This search looks for a crystal among 11 crystals of three elements whose band gap comes to 5.047 eV, to within 0.090 eV. Each is calculated in turn with revPBE in Quantum ESPRESSO 7.5. The crystal structures used here had been relaxed with r2SCAN.

Candidates with their known mean atomic mass:

```
candidate        mean atomic mass (u)
ZrSiO4 (F-43m)                  30.55
Na2PbO2 (C2/c)                  57.04
Ru2W3Mo (Amm2)                 141.60
TaSiC2 (Pm)                     58.26
Sc3Ga5N8 (P3m1)                 37.22
ScNbO4 (P-4m2)                  33.64
YInO3 (Pm)                      50.34
Sn2TeS (P4/mmm)                 99.27
HfNb3N4 (Imm2)                  64.15
Al3Sb2N (P3m1)                  56.41
SnSiO4 (Cmmm)                   35.13
```

Earlier results on crystals of three elements show a trend: where mean atomic mass is higher, band gap is mostly smaller. Candidates are chosen with this in mind.

1. The first crystal calculated is Sc3Ga5N8, with a band gap of 2.177 eV.
2. The result is below target, so ZrSiO4, with a lower mean atomic mass of 30.55 u, is next. It gives 5.106 eV.

That matches the target of 5.047 eV, so this crystal is the answer. Search closed after two runs.